Among 13 crystals that contain caesium, the workflow seeks one with a formation energy within 0.08 eV/atom of −3.46 eV/atom, calculating the formation energy with r2SCAN+rVV10 in the unnamed code for one candidate at a time. The table lists the mean nearest-neighbour distance for each candidate, taken from earlier calculations.

```
candidate,structure,mean nearest-neighbour distance (Å)
Cs2SiF6,Fm-3m,2.0190
CsTl3Sn2Cl12,P-4m2,2.6784
CsNaSe,P4/nmm,2.9941
Cs2TiBr3Cl3,R3m,2.7011
Cs2Sn2O3,R-3m,2.3735
Cs3TlSn2Cl12,P-4m2,2.6997
Cs2Pb2O3,R-3m,2.4557
Cs2MgPbBr6,Pmm2,2.9365
Cs2Pb2I3Cl3,P-4m2,3.1648
Cs3AlF6,Fm-3m,2.2045
Cs2Ge2O3,R-3m,2.2350
CsY2CuS4,Cmcm,2.6081
CsRbK2Nb4O12,I4/mmm,2.1778
```

Within crystals that contain caesium, candidates with a larger mean nearest-neighbour distance have mostly shown a higher formation energy in earlier results, which directs the selection.

The search starts with CsRbK2Nb4O12, whose formation energy comes out as −2.74 eV/atom.

Next, with a smaller mean nearest-neighbour distance: Cs2SiF6 (2.0190 Å), giving −3.48 eV/atom.

The crystal therefore meets the target −3.46 eV/atom, which completes the search.